**Which of the crystals with the Heusler structure has the wanted volume per atom**

The question: which of 9 crystals with the Heusler structure has a volume per atom of 25.921 Å³, within 0.600 Å³? The volume per atom is calculated with r2SCAN in the unnamed code, for one candidate at a time. We start from the mean atomic mass, which is known for all candidates:

```
candidate  mean atomic mass (u)
LiSc2Ir                    72.3
TiFe2Si                    46.9
LuYIn2                    123.4
LiGa2Pd                    63.2
MnCo2Sb                    73.6
GdLuIn2                   140.5
TaRu2Sn                   125.4
FeCo2Pb                    95.2
MnNi2P                     50.8
```

For crystals with the Heusler structure, earlier results link mean atomic mass and volume per atom. Where the mean atomic mass is higher, the volume per atom is mostly larger too. That steers the search. FeCo2Pb comes first. Its volume per atom is 14.015 Å³. The value falls short. We choose GdLuIn2 next, since its mean atomic mass, 140.5 u, is higher. It gives 25.936 Å³. That is the crystal we wanted. It took two runs.